At what biaxial strain in the (100) plane does the density of SrSnO3 (I4/mcm) come to 6.58 g/cm³, within 0.02 g/cm³? This is settled by calculations with VASP using r2SCAN. It should be kept in mind that the available settings are limited to -3, -1.5, 0, +1.5 and +3 %.

The first run, at 0 %, gives 6.34 g/cm³. The result so far was too low, and since stretching a crystal usually lowers its density, the next run used -1.5 %, which gave 6.46 g/cm³. The last two results, joined by a straight line, point to a setting of about -3.0 %. The nearest one, -3 %, gives 6.58 g/cm³. This lies within the tolerance, and the search ended there.